## Finding the pressure that gives Ca2N (R-3m) a chosen c-axis product of resistivity and mean free path

Our target is a c-axis product of resistivity and mean free path of 216.41 ×10⁻¹⁶ Ω m² for Ca2N (R-3m), within 4.00 ×10⁻¹⁶ Ω m². We vary the pressure and calculate each setting with PBEsol in VASP 6.6.1. The answer has to come from a fixed set of settings, because runs are possible only at 0, 1, 2 and 3 GPa.

We begin at 3 GPa, which gives 173.56 ×10⁻¹⁶ Ω m². Our first choice is the setting at one end of the range, and the result is too low. Only one side is left to search. We continue with 2 GPa, which gives 192.57 ×10⁻¹⁶ Ω m². If we draw a straight line through the last two results, it hits the target near 0.7 GPa. At 1 GPa, the nearest setting, we obtain 216.12 ×10⁻¹⁶ Ω m². This is within the tolerance, so the search stops here.